Goal: find, among 12 crystals that contain magnesium, one with a band gap of 2.061 eV (±0.080 eV). Each candidate is calculated in turn with r2SCAN in GPAW 26.7.0. Earlier calculations give the formation energy of each candidate:

```
candidate        structure  formation energy (eV/atom)
CaMg2Sb2             P-3m1                      -0.888
MgZnCo2F10              C2                      -2.551
Mg2Zn3O5                Cm                      -2.108
Mg3HgSe2S2              Cm                      -1.243
MgZnS2              P4/mmm                      -1.183
Mg4PbSb2P2          P4/mmm                      -0.315
Mg2Zn2Cd4Te5Se3         Pm                      -0.754
MgVN2             P6_3/mmc                      -1.130
MgAg             CsCl type                      -0.218
Mg2Ni               I4/mcm                      -0.119
K2CaMgF6             Fm-3m                      -3.625
Mg3HgSe2S2            Pmm2                      -1.232
```

For crystals that contain magnesium, previous calculations show formation energy and band gap mostly moving in opposite directions: a higher formation energy, a smaller band gap. The choice follows from that. I started with MgZnS2. Its band gap comes out as 0.181 eV. Fell short. Next, Mg2Zn3O5, whose formation energy is lower at -2.108 eV/atom, gives 2.104 eV. That is the one, so no further candidates need to be checked.